# Which of the crystals that contain arsenic has the required mean nearest-neighbour distance

Using rev-vdW-DF2 in CP2K 2026.2, we calculate the mean nearest-neighbour distance of 13 crystals that contain arsenic one by one until we find a value within 0.01 Å of 2.42 Å.

The table below gives the known mean atomic mass of each candidate.

```
candidate      structure  mean atomic mass (u)
MoAs              I4_1md                 85.44
Sn3As4             Fd-3m                 93.69
Mg2SiSnAs4           I-4                 61.89
InAs         zinc blende                 94.87
AlGa2AsN2         C222_1                 44.89
ZnSnAsP               Cc                 72.50
Cd4AsPCl2             Pm                 78.30
Ga3AuAs2Se2        P-4m2                 89.24
NbAlAs2Cl2          P2/m                 56.77
AlGaSbAs             R3m                 73.35
WAsF               P-6m2                 92.59
PtAs2          CdI2 type                114.97
Al2GaAs2P           Imm2                 50.75
```

Among crystals that contain arsenic, a higher mean atomic mass has mostly gone with a larger mean nearest-neighbour distance in earlier results, and this guides which candidate to try next.

The first candidate is AlGa2AsN2, and its mean nearest-neighbour distance comes out at 2.05 Å. That is below the target, so the next candidate should have a higher mean atomic mass: Ga3AuAs2Se2, whose mean atomic mass is 89.24 u. It gives 2.51 Å. According to a straight line through the two most recent results, the target corresponds to a mean atomic mass of about 80.56 u. The candidate closest to this value is Cd4AsPCl2, with 78.30 u, and it produces 2.59 Å. The rule of thumb failed for Cd4AsPCl2, whose result moved away from the target. Mean atomic mass is only part of the picture, and the search goes on. To bring the value down toward the target, we try a lower mean atomic mass. NbAlAs2Cl2, at 56.77 u, gives 2.56 Å. To bring the value down toward the target, we try a lower mean atomic mass. Al2GaAs2P, at 50.75 u, gives 2.42 Å. That meets the requirement, and this crystal is the one the search was after. The search took five runs.